The question for MgCu4Sn (F-43m) is at which pressure its mean nearest-neighbour distance reaches 2.54 Å, within 0.01 Å. We are answering it with PBE calculations in GPAW. We can carry out the calculations at 0, 4, 8 and 16 GPa, and at no other settings.

First up is the run at 0 GPa, which gives 2.65 Å.

So far the result is too high. Since pressure usually brings the atoms closer together, we moved to 8 GPa next, and that gave 2.59 Å.

A linear estimate from the last two runs points to about 14.7 GPa. The nearest available setting is 16 GPa, and it gives 2.54 Å.

With that inside the tolerance, we can stop. The search used three runs altogether.